The aim is to find the pressure for which HfSe2 (CdI2 type) has a mean nearest-neighbour distance of 2.6574 Å, to within 0.0010 Å. Calculations with vdW-DF-cx, carried out in VASP 6.6.1, serve this purpose. Results can be obtained at 0, 1, 2, 3 and 4 GPa, and at no other settings.

An initial calculation at 0 GPa yields 2.6648 Å. It is known that pressure usually brings the atoms closer together. As the value at this stage is too high, the search proceeds to 2 GPa, which gives 2.6512 Å.

A linear estimate based on the last two results places the target near 1.1 GPa. The run is therefore made at 1 GPa, the closest available setting, and yields 2.6578 Å. The target is thereby reached within the tolerance, and the search closes after three runs.